The goal is a maximum atomic spin moment of 2.0 μB, with a tolerance of 0.1 μB, among 11 films that contain palladium. We work through them one by one with PBEsol calculations in FLEUR.

Earlier calculations give us the density of states near the Fermi level for each candidate. They are collected here:

| candidate | crystal structure | film | DOS within 0.2 eV of the Fermi level (states/eV per atom) |
|---|---|---|---|
| Fe3Pd(111) | Cu3Au type | 8.5 Å | 1.2 |
| CoNiPd2(110) | Pmmm | 8.5 Å | 1.4 |
| GdPd3(111) | Cu3Au type | 4.7 Å | 0.5 |
| Ni6AuPd(110) | – | 8 Å, Au at the surface | 1.6 |
| Ni3Pd(100) | Pmmn | 8.3 Å | 1.9 |
| NiPd(110) | P4/mmm | 9.4 Å | 1.6 |
| NiPd3(001) | C2/c | 8.8 Å | 1.7 |
| Ni2Pd(100) | Immm | 6.5 Å | 1.8 |
| Ni3Pd2(001) | – | 9 Å, Pd at the surface | 1.5 |
| Co2PdPt(001) | – | 9 Å, Pd at the surface | 1.3 |
| FeNiPd(010) | Imm2 | 8.8 Å | 1.1 |

For films that contain palladium, the density of states near the Fermi level and the maximum atomic spin moment have mostly moved in opposite directions in earlier results: a higher density of states near the Fermi level, a smaller maximum atomic spin moment. That tells us where to look next. So we try Ni3Pd(100) first, and the maximum atomic spin moment is 0.8 μB. Since that's too low, we look for a lower density of states near the Fermi level. For NiPd(110) the density of states near the Fermi level is 1.6 states/eV per atom, and the result is 0.9 μB. The result is below the target, so we pick a crystal with a lower density of states near the Fermi level, namely CoNiPd2(110) at 1.4 states/eV per atom, and get 2.0 μB. That is within the tolerance, so this crystal is the one we were looking for, found after three runs.